The question is which share of P replaced by Sb brings the mean nearest-neighbour distance of AlP (zinc blende) to 2.579 Å, within 0.020 Å. Calculations with PBE in VASP answer it. The available settings are 0, 33.3, 50, 83.3 and 100 %. No others can be run.

The search starts at 50 %. The result is 2.464 Å. Too low. A probe at 100 % is needed to find the direction. It yields 2.698 Å. Fitting a straight line to the last two points puts the target at about 75 %. The run at 83.3 %, the nearest option, gives 2.567 Å. This is close enough to 2.579 Å. The search is complete.